**Which of the crystals of four elements has the volume per atom we want**

To find, among 11 crystals of four elements, the one with a volume per atom of 28.9 Å³, within 0.5 Å³, I calculated the candidates one by one using PBE in Quantum ESPRESSO.

For every candidate the mean atomic mass was already available, as the table below shows.

```
candidate           mean atomic mass (u)
Sr2ZrHfO6 (I4/m)                    54.1
TiCd2SnO6 (R3)                      48.7
Mg2ZrHfO6 (P4/mmm)                  41.4
Cs2BiAsO4 (C2)                      76.7
NaCrSeS (R3m)                       46.5
BaMgSe2O7 (Ama2)                    39.2
LiCoPO4 (Pnma)                      23.0
Ba2ScVN4 (P4mm)                     53.3
Bi2AsPO8 (C2)                       54.3
Zn5HgTe4Se2 (P3m1)                  99.7
SrCaRu2O6 (Fm-3m)                   42.6
```

Earlier results for crystals of four elements show that those with a higher mean atomic mass mostly have a larger volume per atom, and I used this to guide the choice. For LiCoPO4, the first one I calculated, the result was 10.2 Å³. Since the result was below the target, I moved to Zn5HgTe4Se2, with a higher mean atomic mass of 99.7 u, and got 28.6 Å³. This is therefore the crystal the search was meant to find, reached after two runs.